I sought the biaxial strain in the (001) plane at which the volume per atom of Zr2Ta3C5 (C2/m) reaches 11.98 Å³ within 0.02 Å³, using MACE-MPA-0 calculations in MACE 0.3.16. Calculations can be carried out only at the following settings: 0, +0.75, +1.5 and +2.25 %.

The initial calculation at 0 % resulted in 11.85 Å³. The value obtained so far was too low. Since stretching a crystal usually gives it more volume, I chose +1.5 % as the next setting, which gave 12.10 Å³. A straight line through the last two runs reaches the target at about +0.78 %. The nearest available setting is +0.75 %, which gave 11.98 Å³. With this value inside the tolerance, I stopped the search after three runs in total.